**A beginner's guide to choosing among films that contain zinc by electron affinity**

Our question: among 10 films that contain zinc, which one has an electron affinity of 4.215 eV, to within 0.050 eV? Each candidate is calculated separately with LDA in VASP 6.6.1. The geometry of each crystal comes from an earlier relaxation with PBE, a separate method.

The table below lists the band gap of each candidate, taken from earlier calculations.

```
candidate         crystal structure    film  band gap (eV)
MgZnSe2(10-10)               P6_3mc   3.6 Å          2.295
ZnSnO3(0001)                    R-3  14.3 Å          1.633
ZnSiN2(11-20)                  P3m1   6.2 Å          1.266
Zn2CdSe2S(010)                   Cm   8.1 Å          1.616
ZnHgSe2(11-20)                 P3m1   4.2 Å          1.859
ZnCd2SeS2(11-20)               P3m1   8.3 Å          1.533
ZnCdTeSe(11-20)                 R3m  19.7 Å          0.841
ZnSe2(110)                     Pa-3   4.5 Å          0.942
ZnO(10-10)                 wurtzite  11.4 Å          0.872
MgZnO2(11-20)                  P3m1   9.9 Å          1.982
```

When we look at earlier results for films that contain zinc, a larger band gap tends to go with a smaller electron affinity. That gives us a sensible way to choose.

To begin, we take ZnCd2SeS2(11-20), which gives 4.615 eV.

The result is above the target. Following the rule of thumb, we move to a larger band gap and choose MgZnO2(11-20) (1.982 eV), which gives 4.131 eV.

From a linear estimate through the last two points, the target lay near a band gap of 1.904 eV. The nearest candidate left was ZnHgSe2(11-20), with 1.859 eV. Its result was 4.224 eV.

This lies within the tolerance, so the search ends with this crystal.